### Adjusting biaxial strain in the (010) plane to reach a given minimum direct gap in MgWO4 (P2/c)

For MgWO4 (P2/c), the biaxial strain in the (010) plane giving a minimum direct gap of 5.132 eV, within 0.008 eV, is located through HSE06@PBE calculations in GPAW. Geometries come from an earlier relaxation with r2SCAN. Runs are possible only at -3, -2, -1 and 0 %.

A first calculation at 0 % yields 5.232 eV.

The first run already used a setting at the end of the range, and its value came out too high. That leaves only the settings on one side of it, so the next run uses −2 %. It gives 5.136 eV. This is close enough to 5.132 eV. The search is complete.